Matching a wanted formation energy among crystals that contain rhenium

The task: find among 11 crystals that contain rhenium one whose formation energy is -0.335 eV/atom, within 0.050 eV/atom. I worked through the candidates one at a time with PBEsol in Quantum ESPRESSO. The mean atomic mass is already known for all candidates, as listed here:

| candidate | structure | mean atomic mass (u) |
|---|---|---|
| CoReB | Pnma | 85.3 |
| Fe3Ni2Re3 | Amm2 | 105.4 |
| Re2W | Fmmm | 185.4 |
| GaAgRe2 | P4/mmm | 137.5 |
| Re5Mo3 | P4/mmm | 152.4 |
| Sr2LiReO6 | Fm-3m | 46.4 |
| Al2Re | CdI2 type | 80.1 |
| Cr3Pt2Re3 | Amm2 | 138.1 |
| Hg2Re2O7 | Fd-3m | 80.5 |
| ReB2 | P6_3/mmc | 69.3 |
| Re3P | I-42m | 147.4 |

To pick the next candidate, I leaned on a pattern seen in earlier results for crystals that contain rhenium: where the mean atomic mass is higher, the formation energy is mostly higher as well.

I began with Cr3Pt2Re3 and got -0.120 eV/atom.

The result is above the target, so I picked Fe3Ni2Re3, whose mean atomic mass is lower at 105.4 u. It gives 0.024 eV/atom.

That step with Fe3Ni2Re3 took me further from the target, which shows that the mean atomic mass is not everything. The search goes on. Since the value is too high, I chose CoReB, with a mean atomic mass of 85.3 u, which is lower. The result is -0.327 eV/atom.

With this, the search is over: this crystal is the one I was after.